Using WC in SIESTA 5.4.2, we searched for the biaxial strain in the (100) plane at which the volume per atom of Sc5InN6 (C2/m) came to 11.30 Å³, within 0.02 Å³. Because runs were possible at -1, -0.5, 0, +0.5 and +1 % only, the search was restricted to this set of settings.

The first setting tried was 0 %, and the result was 11.48 Å³. At this point the value was too high. From physics, stretching a crystal usually gives it more volume. Following this, −1 % was run next and gave 11.31 Å³. The result was within the tolerance, and the search ended here after two runs.